Among 12 crystals of space group Imm2, a crystal with a density of states near the Fermi level of 1.386 states/eV per atom ± 0.040 states/eV per atom is sought. Candidates are calculated one by one with revTPSS in VASP. All structures had been relaxed with PBEsol before these calculations. Candidates and their known mean atomic mass:

| candidate | mean atomic mass (u) |
|---|---|
| Nb2PbS | 106 |
| Hf2Ti2VN5 | 57 |
| FeCoPt | 103 |
| BaSrCuO3 | 56 |
| PtIr3 | 193 |
| PtRh3 | 126 |
| K2OsBr2Cl4 | 63 |
| ZrHfRe2W2 | 168 |
| CoCu3 | 62 |
| CoNiCu2 | 61 |
| ZrHfCr2W2 | 124 |
| Al3Co | 35 |

In earlier results for crystals of space group Imm2, mean atomic mass and density of states near the Fermi level mostly rise together, with a higher mean atomic mass corresponding to a higher density of states near the Fermi level. Candidates are chosen accordingly.

The search begins with Hf2Ti2VN5, for which the calculated density of states near the Fermi level is 0.456 states/eV per atom. The value is below the target. The next candidate, ZrHfRe2W2, has a higher mean atomic mass (168 u) and gives 0.626 states/eV per atom. Too low. Moving to a higher mean atomic mass, PtIr3 (193 u) is calculated next and gives 1.406 states/eV per atom. This meets the target within the tolerance, and the search among the crystals ends here.